Adjusting the share of S replaced by Te to bring Pb4SeS3 (Pmmm) to a target density

At what share of S replaced by Te does the density of Pb4SeS3 (Pmmm) reach 8.14 g/cm³, within 0.02 g/cm³? To be settled by PBEsol calculations in VASP. We are restricted to 0, 33.3, 66.7 and 100 %. Any other setting cannot be run.

Run 1, at 0 %, gives 7.90 g/cm³.

A value below the target at the end of the range leaves only one direction open. The run with 66.7 % comes next and gives 8.14 g/cm³. This is close enough to 8.14 g/cm³, so the search ends here, after two runs.